Biaxial strain in the (0001) plane as a control on the density of Ta2Nb2CN3 (P-6m2)

At which biaxial strain in the (0001) plane does the density of Ta2Nb2CN3 (P-6m2) come to 11.39 g/cm³, within 0.01 g/cm³? Calculations with PBE in GPAW 26.7.0 are used to answer this. The available settings were limited to -0.8, 0, +0.8 and +1.6 %.

At +0.8 %, the first run yields 11.20 g/cm³. So far the result is too low, and because stretching a crystal usually lowers its density, the search moves to -0.8 %. There the calculation gives 11.39 g/cm³. This is within the tolerance, and the search ends after two runs.